Finding the biaxial strain in the (0001) plane that gives Ag (hcp) its wanted Fermi velocity

For Ag (hcp), we search for the biaxial strain in the (0001) plane that brings the Fermi velocity to 13.73 ×10⁵ m/s, within 0.03 ×10⁵ m/s. Each run uses PBE+D3(BJ) in VASP. Only the settings -3.6, -2.4, -1.2 and 0 % are available for a run, and the search stays within them.

The search begins at −1.2 %, which gives 13.33 ×10⁵ m/s.
This is too low, and a single run does not show which way to go. A second run at −2.4 % gives 13.52 ×10⁵ m/s.
A straight line through the last two runs reaches the target at about −3.7 %. The nearest available setting is −3.6 %, and it gives 13.72 ×10⁵ m/s.
The search ends here, since the result matches 13.73 ×10⁵ m/s within the tolerance.